For NaBiO3 (R-3), the question is which pressure gives a lattice parameter c of 15.067 Å, with a tolerance of 0.040 Å. The runs use PET-MAD-S 1.6 in UPET. Calculations are available only at 0, 1.5, 3, 4.5 and 6 GPa.

Starting at 0 GPa, the result is 15.882 Å. So far the value is too high. It is known that pressure usually shortens the lattice parameters, and this points to 1.5 GPa as the next setting. The calculation there gives 15.656 Å. The last two runs, joined by a straight line, point to about 5.4 GPa. The nearest setting on offer is 6 GPa. It gives 15.077 Å. The target is reached within the tolerance, and the search finishes here.